### Target formation energy among crystals that contain germanium

Which of 12 crystals that contain germanium has a formation energy of −1.25 eV/atom, within 0.10 eV/atom? The formation energy is calculated with MACE-MPA-0 in MACE 0.3.16, one candidate at a time.

Each candidate's volume per atom, taken from earlier calculations, is listed below.

| candidate | volume per atom (Å³) |
|---|---|
| ZrSi2GeO8 (Cmm2) | 9.6 |
| ZrHfGe2S8 (Immm) | 21.2 |
| Ni3MoSi2Ge2 (Pm) | 13.6 |
| Ge3Sn (P-6m2) | 26.2 |
| Ti3CoPd2Ge3 (Amm2) | 15.1 |
| Si3Ge3Sn4 (Imm2) | 26.8 |
| TaGe2 (Pnma) | 16.9 |
| Pt2SiGe (Pmc2_1) | 16.0 |
| SiGeN2O (Cc) | 13.2 |
| ZrHfSiGeO8 (Pm) | 11.4 |
| LaTaSiGeO8 (I-4m2) | 12.6 |
| GeO2 (R32) | 19.6 |

Earlier results for crystals that contain germanium show that those with a larger volume per atom mostly have a higher formation energy. This guides the choice. For Ti3CoPd2Ge3, tried first, the formation energy comes out at −0.66 eV/atom. To come down, the search turns to a smaller volume per atom: ZrHfSiGeO8 (volume per atom 11.4 Å³) yields −2.85 eV/atom. A straight line through the last two results puts the target at a volume per atom of about 14.1 Å³. Nearest among those left is Ni3MoSi2Ge2 (13.6 Å³), which gives −0.31 eV/atom. The last two results, joined by a straight line, point to a volume per atom near 12.8 Å³. LaTaSiGeO8, at 12.6 Å³, comes nearest and gives −2.73 eV/atom. Below the target, so a larger volume per atom is needed: SiGeN2O, at 13.2 Å³, gives −1.19 eV/atom. This crystal is therefore the answer, found after five runs.